The task is to pick from 9 films that contain gallium the one whose ionisation energy comes within 0.060 eV of 6.302 eV. Calculations with PBE0@PBE in GPAW 26.7.0 are run for one candidate at a time. We start from structures that had already been relaxed with PBE.

The band gap of every candidate is already known from earlier calculations, and the values are collected in the following table.

```
candidate           crystal structure                    film  band gap (eV)
GaInP2(11-20)                     R3m                   8.1 Å           2.72
GaAlSb2(11-20)                   P3m1                   6.6 Å           1.61
AlGaB2N4(11-20)                  P3m1                   7.2 Å           4.06
BaGa2As2(010)                  P2_1/c                  10.1 Å           1.70
AlGa4P5(100)                     Imm2                   5.8 Å           1.80
Al2GaB3P3N3(10-10)               P31m                  14.3 Å           2.80
GaInN2(11-20)                       –  7 Å, Ga at the surface           2.44
Al6Ga4Sb5As5(100)                   –  8 Å, Sb at the surface           1.79
GaAlN2(11-20)                    P3m1                   6.3 Å           4.13
```

To guide the choice, we use what earlier results for films that contain gallium show, namely that a larger band gap usually comes with a higher ionisation energy.

We start with GaInN2(11-20), for which the calculation gives 6.880 eV. We are above the target and therefore move to a smaller band gap. For BaGa2As2(010), at 1.70 eV, we find 4.676 eV. That falls short, so we pick a candidate with a larger band gap, namely AlGa4P5(100) (1.80 eV), which yields 6.269 eV. With this result the search ends, since the crystal matches the target of 6.302 eV.